At which biaxial strain in the (001) plane does SrLi2Ga2 (I4/mmm) have a volume per atom of 22.600 Å³, within 0.050 Å³? The calculations below, done with SCAN in GPAW 26.7.0, answer this. We can only run the calculations at 0, +1, +2 and +3 %.

I started at 0 %, which gives 21.967 Å³. The value so far is too low. Since stretching a crystal usually gives it more volume, the next run was +1 %, which gave 22.279 Å³. A linear estimate through the last two runs gives about +2.0 %. +2 % is the nearest setting there, with 22.602 Å³. This lies within the tolerance of the target, which ends the search.

The runs above, in the order they were done:

\begin{tabular}{lr}
\hline
strain (\%) & volume per atom (Å³) \\
\hline
0 & 21.967 \\
1 & 22.279 \\
2 & 22.602 \\
\hline
\end{tabular}